For AlInCdO4 (R3m), we search for the biaxial strain in the (0001) plane that gives a density of 6.01 g/cm³ within 0.01 g/cm³. The calculations use LAK in VASP. Only the settings -0.75, 0, +0.75 and +1.5 % are open to calculation.

Our first run uses -0.75 % and returns 6.04 g/cm³. The value so far is too high. Since stretching a crystal usually lowers its density, the next run moves to 0 %, which gives 5.99 g/cm³. The search ends without a match. Between -0.75 % and 0 % the results pass 6.01 g/cm³, but neither is close enough. The best of them is 0 %, which gives 5.99 g/cm³. Interpolating linearly between the two results gives roughly -0.30 % for the target.